A search among crystals that contain oxygen for a given mean nearest-neighbour distance

The goal is a mean nearest-neighbour distance of 2.055 Å, within 0.020 Å, among 13 crystals that contain oxygen. The candidates are calculated one by one with MACE-MPA-0+D3(BJ) in MACE 0.3.16. The following table lists the mean atomic mass of all candidates, which is already available.

| candidate | mean atomic mass (u) |
|---|---|
| ZrHfSn2O8 (Cmm2) | 52.9 |
| ZnGeO3 (Amm2) | 37.2 |
| Si2SnO6 (C222) | 30.1 |
| ScAlBi2O6 (P-6m2) | 58.6 |
| KLaTi2O6 (I-42m) | 37.0 |
| Ba2CaTi3O9 (P4/mmm) | 40.2 |
| BaSc2TiO6 (R32) | 37.1 |
| Si2GeSnO8 (Immm) | 31.3 |
| SnCO4 (I-4) | 32.5 |
| KYHf2O6 (I-42m) | 58.1 |
| Sr2TaBiO6 (I4/m) | 66.1 |
| Na2TaNbO6 (C2) | 41.6 |
| Sr3ZrTi2O9 (Cmmm) | 39.6 |

For crystals that contain oxygen, earlier results suggest that the mean atomic mass and the mean nearest-neighbour distance mostly rise together, so those with a higher mean atomic mass tend to have a larger mean nearest-neighbour distance. This guides the choice. Starting with ZnGeO3, the mean nearest-neighbour distance is 1.817 Å. Below target. A candidate with a higher mean atomic mass is taken: ZrHfSn2O8, mean atomic mass = 52.9 u, giving 2.082 Å. The target lies below this value. The next crystal should have a lower mean atomic mass, and Na2TaNbO6, at 41.6 u, is chosen. Its result is 2.059 Å. That meets the target: Na2TaNbO6 gives 2.059 Å, after three runs in total.